# Finding the wanted maximum zone-centre phonon frequency without LO shift among crystals that contain tellurium

You want to know which of 15 crystals that contain tellurium comes to a maximum zone-centre phonon frequency without LO shift of 164.34 cm⁻¹, give or take 10.00 cm⁻¹. I work through them one at a time with PBE+D3(BJ) in CP2K 2026.2. The mean atomic mass is known for all candidates, as listed below.

```
candidate	mean atomic mass (u)
LiAlTe2 (R3m)	72
Cd2TeSe (P3m1)	108
ZnCdTeSe (Pmm2)	96
In2TeS2 (I4/mmm)	84
ZnTe (zinc blende)	96
LaAlTe3 (P3m1)	110
Cd6Te3SeS2 (P31m)	100
Hg2TeS (P3m1)	140
Zn4CdTe2S3 (R3m)	73
LaInTe3 (P3m1)	127
CdPbTeSe (Pmm2)	132
AlPTe2S2 (C2)	63
Ga2TeSe (P-3m1)	87
Zn2TeS (P3m1)	73
Bi2Sb2Te3Se3 (Pm)	128
```

Among crystals that contain tellurium, a higher mean atomic mass mostly goes with a lower maximum zone-centre phonon frequency without LO shift, according to earlier results. That guides which candidate I try. LaInTe3 goes first, at 186.54 cm⁻¹. Since the result lies above the target, I pick Bi2Sb2Te3Se3, whose mean atomic mass is higher at 128 u. It gives 173.31 cm⁻¹. This lies within the tolerance, so the search ends with this crystal after two runs.